Screening crystals that contain tin for a prescribed Debye temperature

A crystal with a Debye temperature of 266.39 K, within 10.00 K, is sought among 10 crystals that contain tin. One candidate at a time is calculated with MACE-MPA-0 in MACE.

Earlier calculations provide the mean nearest-neighbour distance for every candidate. The following table collects these values.

| candidate | structure | mean nearest-neighbour distance (Å) |
|---|---|---|
| Li8SnPbO8 | Amm2 | 1.9863 |
| InCu9SnSb | P4mm | 2.7278 |
| Ni4SiSn3 | Pm | 2.4533 |
| SnP2 | Pa-3 | 2.3269 |
| CaMgSnPBr3 | Pmmm | 2.8746 |
| GeSnO3 | Cm | 1.9101 |
| SnC3O8 | C2 | 1.4209 |
| Si12GeSnC10 | Amm2 | 1.9571 |
| SrSnPb2 | P4/mmm | 3.5260 |
| Sr2HfSnO6 | P4/m | 2.1911 |

The choice of candidates is guided by earlier results for crystals that contain tin. In these, the Debye temperature is mostly lower when the mean nearest-neighbour distance is larger.

1. The first calculation, for Li8SnPbO8, gives 461.03 K.
2. Too high a result calls for a larger mean nearest-neighbour distance. The candidate Ni4SiSn3, at 2.4533 Å, gives 270.81 K.

This value is within the tolerance. The search ends with this crystal, after two runs.